Using GPAW 26.7.0 with PBE+D3(BJ), a series of runs is made to locate the share of Al replaced by Ga at which the density of Al2TeSe (R3m) matches 4.16 g/cm³ to within 0.06 g/cm³. Only the settings 0, 12.5, 50, 75 and 100 % are available for these runs.

The first run, at 75 %, gives 4.96 g/cm³. Too high so far. A second run, needed to establish the direction, is made at 12.5 % and returns 4.12 g/cm³.

The target is reached to within tolerance, and the search ends. An interpolation between runs places the exact value of 4.16 g/cm³ at around 15.5 %.